**Finding the biaxial strain in the (001) plane that gives Ti3VO8 (Cm) its target mean nearest-neighbour distance**

We look for the biaxial strain in the (001) plane that gives Ti3VO8 (Cm) a mean nearest-neighbour distance of 1.8458 Å, to within 0.0006 Å, using MACE-MPA-0 in MACE. The setup allows runs at -1.5, -1, -0.5 and 0 % and at no other settings.

We begin with 0 %, which yields 1.8573 Å. So far the value is too high, and stretching a crystal usually moves its atoms apart. This points to -1 % as the next setting. It gives 1.8497 Å. A straight line through the last two runs reaches the target at about -1.51 %. The nearest available setting is -1.5 %, and it gives 1.8462 Å. This is within the tolerance, so the search stops here.